Question: at which share of Sc replaced by Al does the lattice parameter c of ScInN2 (P2/m) reach 7.951 Å, within 0.030 Å? We answer it with calculations using PET-OMat-S in UPET 0.3.1. The available settings are 0, 33.3, 66.7 and 100 %. There are no runs at any other setting.

Starting point: 33.3 %, which gives 7.880 Å. 100 % next, since the result is too low and a single run shows no direction. It gives 7.625 Å. A linear estimate from the last two runs gives about 15 %. The closest available setting is 0 %, and it gives 8.014 Å. The search ends without a match. The target of 7.951 Å falls between the results for 0 % and 33.3 %, which are neighbours, but both miss the tolerance. 0 % comes closest with 8.014 Å. Interpolating linearly gives about 16 % for the target.